Search over biaxial strain in the (001) plane for a target mean nearest-neighbour distance of Mg2SeS (P-4m2)

For Mg2SeS (P-4m2), the question was at which biaxial strain in the (001) plane its mean nearest-neighbour distance would equal 2.522 Å, within 0.001 Å. It was answered with PET-OMat-S calculations run in UPET 0.3.1. The calculations could be set up only at the following settings: 0, +1.2, +2.4 and +3.6 %.

At 0 %, the first result was 2.510 Å. At this point the result was too low. It is known that stretching a crystal usually moves its atoms apart, so the search moved to +2.4 %. This gave 2.522 Å. Since this lay within the tolerance, the search was complete.